**The maximum zone-centre phonon frequency without LO shift of crystals of two elements and a search for a target value**

There are 12 crystals of two elements to choose from, and the one wanted has a maximum zone-centre phonon frequency without LO shift of 1199.41 cm⁻¹, to within 40.00 cm⁻¹. Its maximum zone-centre phonon frequency without LO shift is found by calculations with r2SCAN in the unnamed plane-wave code, done for one candidate after another.

For each candidate, the mean nearest-neighbour distance has been calculated before, and the values are given in the table below.

```
candidate,mean nearest-neighbour distance (Å)
SnC7 (P-43m),1.71
LaSi2 (I4_1/amd),2.60
TiH2 (I4/mmm),1.91
Nb3W5 (R32),2.64
ThS2 (Pnma),2.85
HfO2 (fluorite),2.19
BaSe (rock salt),3.32
SnO2 (I4_1/amd),2.05
FeSb2 (Pnnm),2.57
In2Rh (antifluorite),2.74
Al3Co2 (P-3m1),2.40
SiO2 (P6_222),1.61
```

Among crystals of two elements, the maximum zone-centre phonon frequency without LO shift has mostly been found to decrease as the mean nearest-neighbour distance becomes larger in earlier results, so this helped decide which candidate to try next.

Starting with HfO2, the maximum zone-centre phonon frequency without LO shift comes out as 593.00 cm⁻¹. The value is too low. The next choice is therefore SiO2, which has a smaller mean nearest-neighbour distance of 1.61 Å, and its result is 1206.23 cm⁻¹. This matches the target of 1199.41 cm⁻¹ within the tolerance, so the search among the crystals ends here.